### Crystals of four elements screened for a given band gap

The question was which of 10 crystals of four elements would give a band gap of 4.31 eV, with a tolerance of 0.07 eV. Candidates were calculated one after the other with PBEsol+D3 in SIESTA 5.4.2. The table below gives the mean nearest-neighbour distance for each candidate, taken from calculations made earlier.

```
candidate     structure  mean nearest-neighbour distance (Å)
GaInSbP           I-4m2                                 2.53
MgZn3Se2S2         P3m1                                 2.37
GaCuTeSe     I2_12_12_1                                 2.46
Al6Sb2As3P         Pmm2                                 2.49
Zn4CdSe4S          Imm2                                 2.43
MgCdGe2P4           I-4                                 2.38
Ca6GeSnO2         Fm-3m                                 2.54
AlGa3In2N6         P31m                                 1.95
K2CaC2O6           R-3m                                 1.66
Mg3Zn3Se4O2         R32                                 2.26
```

For crystals of four elements, earlier results had shown that the mean nearest-neighbour distance and the band gap mostly moved in opposite directions, with a larger mean nearest-neighbour distance giving a smaller band gap. We relied on this when choosing. The first candidate was GaCuTeSe, whose band gap came out at 0.31 eV. With the result too low, we chose K2CaC2O6, whose mean nearest-neighbour distance of 1.66 Å was smaller. Its calculation gave 4.33 eV. This was the crystal in question, found after two runs.